Consider BaCu2O2 (I4_1/amd). Calculations with r2SCAN in VASP are used to find the biaxial strain in the (110) plane at which its in-plane stress equals −3.49 GPa, to within 0.30 GPa. In this exercise the calculations can be carried out only at the settings -3, -1.5, +1.5 and +3 %, so the answer must be chosen from among these values.

We begin at +1.5 % and obtain 1.53 GPa. At this stage the value is too high. It is known that more stretching needs more tensile stress, and so the setting −3 % should bring the value closer to the target. The run gives −3.34 GPa. This falls within the tolerance, and with it the search ends after two runs in all.